### Choice of biaxial strain in the (0001) plane for a required electron–phonon coupling constant in Ti2Ga (P6_3/mmc)

The electron–phonon coupling constant of Ti2Ga (P6_3/mmc) depends on the biaxial strain in the (0001) plane. Target: 0.453, tolerance 0.010. Each run is a PBEsol calculation in the unnamed code. The run grid is fixed at -4.5, -3, -1.5 and 0 %. Points between these settings cannot be run.

The first run is at -3 %. It gives 0.498. The value is above target. To find the direction, we run at 0 %. Result: 0.660. A linear estimate puts the target near -3.8 %. The run at -4.5 %, the nearest available, gives 0.456. The result is close enough to 0.453. The search ends here, after three runs.